## Adjusting the density of MgS (P6_3mc) by varying the biaxial strain in the (0001) plane

The task is to find the biaxial strain in the (0001) plane at which MgS (P6_3mc) has a density of 2.13 g/cm³, allowing a deviation of 0.01 g/cm³. To do so, we perform calculations with PBE+D3(BJ) in VASP 6.6.1. Only the settings -2, -1, 0, +1 and +2 % are available for the calculations.

To begin with, we try 0 %, and the result is 2.11 g/cm³. The value so far is too low. We know that stretching a crystal usually lowers its density, so the next setting to try is -2 %. It gives 2.16 g/cm³. If we draw a straight line through the last two runs, it meets the target at roughly -0.8 %. We therefore take the nearest available setting, -1 %, and obtain 2.13 g/cm³. Since this value is close enough to the target of 2.13 g/cm³, the search is complete. It took three runs.